You wanted to know which of the 13 crystals that contain lutetium has a band gap of 2.549 eV, within 0.200 eV. Since the band gap has to be calculated for one candidate at a time, I ran them one after another with PBE in GPAW 26.7.0. The crystal structures themselves had been relaxed beforehand with PBEsol.

I started from the known mean atomic mass of each candidate, listed in the table below.

| candidate | mean atomic mass (u) |
|---|---|
| La2LuYO6 (P3m1) | 63.8 |
| LuVO4 (I4_1/a) | 48.3 |
| LuTaO4 (Cmmm) | 70.0 |
| LuYAl2O6 (R32) | 41.4 |
| CeLuMgGe2 (Cmmm) | 96.9 |
| LuY3Si6N8O6 (Cm) | 34.1 |
| LuTaO4 (I4_1/amd) | 70.0 |
| LaLuAl2O6 (R32) | 46.4 |
| LuZrHf2 (P-6m2) | 155.8 |
| LuTaGe2O6 (P4/mmm) | 59.7 |
| Lu2O3 (P-3m1) | 79.6 |
| LuRu3B2 (P6/mmm) | 83.3 |
| Lu2GaPt8Sb (R3m) | 175.2 |

Among crystals that contain lutetium, a higher mean atomic mass has mostly gone with a smaller band gap in earlier results, which helped decide which candidate to try. For LuTaGe2O6, the first one I calculated, the result was 0.162 eV. Since the result was below the target, I moved to LuY3Si6N8O6, with a lower mean atomic mass of 34.1 u, and got 2.828 eV. The last two results, joined by a straight line, point to a mean atomic mass of about 36.8 u. Among the remaining crystals LuYAl2O6 is closest, with 41.4 u, and it gave 5.388 eV. Contrary to the rule of thumb, LuYAl2O6 took the value further from the target, which shows that the mean atomic mass does not decide everything. The search went on nonetheless. Since the result was above the target, I moved to LuVO4, with a higher mean atomic mass of 48.3 u, and got 2.518 eV. That matches 2.549 eV, so this crystal is the one the search was after.